## Zn2TeS (P3m1): matching a target phonon-limited electron mobility at 300 K by adjusting the biaxial strain in the (0001) plane

Using Quantum ESPRESSO 7.5 with PBEsol, we search for the biaxial strain in the (0001) plane at which Zn2TeS (P3m1) has a phonon-limited electron mobility at 300 K of 395 cm²/(V s), to within 4 cm²/(V s). The mobility also draws on other calculations: HSE06 bands from VASP, and GGA electron–phonon couplings from Quantum ESPRESSO. Runs can be done at 0, +1, +2 and +3 %, but not at any setting in between or beyond.

We start at 0 % and get 442 cm²/(V s).

The value from the first run, taken at one end of the settings, is too high. Settings on one side are all that is left to try. Next comes +2 %, giving 397 cm²/(V s).

That meets the target of 395 cm²/(V s). The search is complete after two runs.